**Searching among sheets that contain chromium for a wanted maximum atomic spin moment**

Among 10 sheets that contain chromium, one with a maximum atomic spin moment of 2.499 μB is wanted. Results within 0.020 μB count as a match. The maximum atomic spin moment comes from PBEsol calculations in the unnamed plane-wave code, done for one candidate after another. The next table shows one value per candidate. It is the mean nearest-neighbour distance, taken from earlier calculations.

```
candidate  mean nearest-neighbour distance (Å)
CrIBr2                                  2.5309
CrOF                                    1.9462
CrIO                                    2.1952
MnCrS2Br2                               2.4047
Cr2BrClO2                               2.1021
Cr2I5Br                                 2.6149
CrNiS2Br2                               2.3335
CrCoS2Br2                               2.3205
CrClO                                   2.0788
CrBrO                                   2.1260
```

Among sheets that contain chromium, a larger mean nearest-neighbour distance mostly goes with a larger maximum atomic spin moment. This is known from earlier results. It helps us choose the next candidate. For the first run, I chose CrBrO. Its calculated maximum atomic spin moment is 2.377 μB. This result is too low. So the next candidate should have a larger mean nearest-neighbour distance. I chose CrIO, with a mean nearest-neighbour distance of 2.1952 Å. It gives 2.382 μB. Since the value is too low, the search moves to a larger mean nearest-neighbour distance. The next candidate is CrCoS2Br2, with 2.3205 Å. It gives 2.511 μB. The target of 2.499 μB is met within the tolerance. The search over crystals took three runs.